For W2TeSe3 (Imm2), the mean nearest-neighbour distance depends on biaxial strain in the (010) plane. Which value gives 2.5562 Å, within 0.0004 Å? PET-MAD-S 1.6+D3(BJ) calculations in UPET decide. The choice of settings is fixed. Calculations can be done at -1.5, -1, -0.5 and 0 %, and at no other values.

At 0 %, the first run gives 2.5590 Å. Here the result is too high. It is known that stretching a crystal usually moves its atoms apart. Following this, we try −1 %. It yields 2.5532 Å. By a straight line through the last two points, the target lies at about −0.48 %. The run at −0.5 %, the nearest setting, gives 2.5560 Å. This is within the tolerance. The search ends.

Here are the runs, in the order in which they were carried out.

| strain (%) | mean nearest-neighbour distance (Å) |
|---|---|
| 0 | 2.5590 |
| −1 | 2.5532 |
| −0.5 | 2.5560 |